Which of 8 point defects in crystals that contain selenium has a change in volume per atom of 3.07 %, within 0.10 %? The change in volume per atom is calculated with PBEsol in the unnamed code, one candidate at a time.

For each candidate, the distance to the site's neighbours from earlier calculations is:

```
candidate	crystal structure	defect	mean distance to neighbours (Å)
AlCuSe2	I-42d	Br-doped, cell of 32 atoms	3.147
MgMnCr4Se8	F-43m	Cd-doped, cell of 28 atoms	2.732
Ir3Te4Se4	P-1	Br-doped, cell of 33 atoms	2.758
Ni3Se4	C2/m	Br-doped, cell of 28 atoms	2.524
MgZn4Se4S	R3m	B-doped, cell of 30 atoms	2.022
Bi2SeO2	I4/mmm	I-doped, cell of 25 atoms	3.590
Ti5Se4	I4/m	Zr-doped, cell of 27 atoms	2.718
SrCuSeF	P4/nmm	S-doped, cell of 32 atoms	2.360
```

For point defects in crystals that contain selenium, earlier results link a larger distance to the site's neighbours to a larger change in volume per atom in most cases. The choice follows this rule.

First candidate: B-doped MgZn4Se4S. Its change in volume per atom comes out as -1.77 %. The value lies below the target, so I-doped Bi2SeO2 is chosen for its larger distance to the site's neighbours, 3.590 Å. It yields 3.07 %. The result is within the tolerance. This crystal is the one sought, found after two runs.